Task: find the share of Ge replaced by Si at which the mean nearest-neighbour distance of GeS2 (P4_2/nmc) reaches 2.2497 Å, within 0.0050 Å. Calculations with MACE-MPA-0+D3(BJ) in MACE 0.3.16 answer this. Runs are possible only at 0, 25, 50, 75 and 100 %.

Run one: 50 %, giving 2.1613 Å. The value falls short of the target. To find the direction, a second run is made at 75 %. Result: 2.1578 Å. The last step went the wrong way. Next comes 25 %, on the other side. It gives 2.2053 Å. The change helped but did not suffice. At 0 %, further along, the value is 2.2510 Å. This lies within the tolerance. Done in four runs.